We search for the share of Te replaced by Se that brings the lattice parameter a of HgTe (zinc blende) to 6.536 Å ± 0.020 Å. All runs use r2SCAN in the unnamed code. Runs are possible only at 0, 25, 50, 75 and 100 %.

The search begins at 50 %, which gives 6.381 Å.

The value is below the target. To find the direction, we run at 100 % and get 6.184 Å.

A linear estimate from the last two runs puts the target near 11 %. We run at 0 %, the closest setting, and get 6.574 Å.

The target lies between the results at 0 % and 50 %. The next run is at 25 %, between the two. It gives 6.478 Å.

The search ends without a match. The target of 6.536 Å sits between the results for 0 % and 25 %. These settings are adjacent, and neither result is close enough. The best is 0 %, giving 6.574 Å. Interpolating linearly gives an estimate of about 10 %.